## The strain normal to the plane of GaPO4 (P3_121) as a function of biaxial strain in the (0001) plane

The question here is which biaxial strain in the (0001) plane gives GaPO4 (P3_121) a strain normal to the plane of 0.5 %, within 0.1 %, and we settled it with PBE calculations in VASP 6.6.1. The available runs are restricted to -2, -1, +1 and +2 %, and intermediate settings were not computed.

We started at +2 %, which gives -1.0 %. Given that a crystal that is stretched in a plane usually gets thinner across it, a value that is too low points toward +1 %, and the run there gave -0.5 %. The last two runs, joined by a straight line, suggest roughly -1.0 %, and the nearest setting we could use, -1 %, yields 0.5 %. The result falls within the tolerance, so no further runs are needed. In total the search took three runs.

The table below lists all runs described above, in the order in which they were made.

```
strain (%)  normal strain (%)
2                        -1.0
1                        -0.5
-1                        0.5
```